Which of 12 crystals of three elements has a volume per atom of 32.697 Å³, within 0.600 Å³? To answer this, the volume per atom was calculated one candidate at a time using PBE in VASP. Since the mean atomic mass is already available for every candidate, it is given in the following table.

```json
[
  {"candidate": "Tb2FeGe4 (Cmcm)", "mean atomic mass (u)": 94.9},
  {"candidate": "TiCrC (R3m)", "mean atomic mass (u)": 37.3},
  {"candidate": "Ta4Nb2Ni7 (R-3m)", "mean atomic mass (u)": 101.6},
  {"candidate": "TaSbO5 (P2/m)", "mean atomic mass (u)": 54.7},
  {"candidate": "Ga3Sb2N (P3m1)", "mean atomic mass (u)": 77.8},
  {"candidate": "HfTiO4 (P4/mmm)", "mean atomic mass (u)": 48.4},
  {"candidate": "PdPt3Bi8 (R-3)", "mean atomic mass (u)": 197.0},
  {"candidate": "In4BP5 (Cm)", "mean atomic mass (u)": 62.5},
  {"candidate": "Ge5SnPb4 (I-4m2)", "mean atomic mass (u)": 131.1},
  {"candidate": "Dy3Fe2Si7 (Cmmm)", "mean atomic mass (u)": 66.3},
  {"candidate": "BaMn2As2 (I4/mmm)", "mean atomic mass (u)": 79.4},
  {"candidate": "Ba3Mn4Ge16 (I4/mmm)", "mean atomic mass (u)": 78.0}
]
```

Among crystals of three elements, previous results suggest that when the mean atomic mass is higher, the volume per atom is mostly larger too, so this relation was used to select candidates.

The first candidate is BaMn2As2, whose volume per atom comes out as 20.490 Å³. Since the result is too low, I chose a crystal with a higher mean atomic mass next, namely Ge5SnPb4 (131.1 u), and it gives 32.763 Å³. As this falls within the allowed deviation from 32.697 Å³, this crystal is the one that was sought, and the search stopped here.